### Search over biaxial strain in the (010) plane for a target minimum direct gap of GeSn3O8 (Pmmm)

The question is which biaxial strain in the (010) plane brings the minimum direct gap of GeSn3O8 (Pmmm) to 0.81 eV within 0.02 eV. It is answered by runs with PBEsol in VASP. Results can be obtained at -1, -0.5, 0, +0.5 and +1 % only.

The first run, at +1 %, gives 0.54 eV. The first run used a setting at one end of the range. Its value was too low. Only settings on one side remain. The next run uses +0.5 %. It gives 0.62 eV. By a straight line through the last two results, the target lies at about -0.69 %. The nearest setting available is -0.5 %. There the result is 0.81 eV. This is within the tolerance of the target. The search ends with three runs in total.